Target: a mean nearest-neighbour distance of 2.6667 Å for TiRh (P4/mmm), within 0.0020 Å. To get there, the shear strain between [100] and [001] is changed and each run is calculated in VASP with mBEEF. Runs can be done only at 0, +1.5, +3 and +4.5 %.

First run at +3 %: 2.6527 Å.

Too low so far, and one run does not show which way to go. A second run at 0 % gives 2.6806 Å.

Straight-line estimate: +1.5 %. The run at +1.5 %, nearest to it, yields 2.6667 Å.

This meets the target of 2.6667 Å. Search ends.